Among 16 crystals of three elements, we look for one whose minimum direct gap is 2.274 eV, to within 0.200 eV. Each candidate is calculated separately with AM05, using VASP. The crystal structures used here had been relaxed beforehand with r2SCAN.

Each candidate comes with a known mean atomic mass, listed here.

```
candidate,structure,mean atomic mass (u)
HfGeO4,I4_1/a,52.5
Cd2SnO4,Pbam,58.2
WSnO5,C2,54.6
InPO4,I4_1/amd,35.0
Si3Ge3N8,C2,29.6
Cd3Te2S,Cm,104.1
In3AsP2,P-4m2,80.2
AlIn5P6,Cm,65.6
Y2C3N6,C2/m,27.1
GaIn5P6,P3m1,69.1
SrHfO3,R-3,62.8
TlAgTe,Pnma,146.6
CaSeO4,I4_1/a,30.5
Cd2HgF6,P-3m1,59.9
Al2HgS4,I-4,54.7
GaAlN2,Cm,31.2
```

Earlier results for crystals of three elements show that those with a higher mean atomic mass mostly have a smaller minimum direct gap. We use this to guide the choice of candidates.

1. Our starting candidate is InPO4. Its minimum direct gap turns out to be 3.221 eV.
2. We are above the target, and a crystal with a higher mean atomic mass comes next: WSnO5, at 54.6 u. Its result is 2.364 eV.

With 2.364 eV, WSnO5 meets the target of 2.274 eV. In total, two runs were needed.